The aim is to find the share of Te replaced by Sb at which CoNiTe2 (P-3m1) has a lattice parameter c of 5.272 Å, within 0.002 Å. Each run is a PBE calculation in VASP 6.6.1. Only the settings 0, 5.56, 8.33 and 16.67 % are available for runs.

The search begins at 5.56 %, which gives 5.281 Å. Too high. To find the direction, a second run follows at 16.67 %, giving 5.256 Å. The last two results, joined by a straight line, reach the target at about 9.6 %. At 8.33 %, the nearest available setting, the result is 5.273 Å. This is within the tolerance, and the search ends after three runs.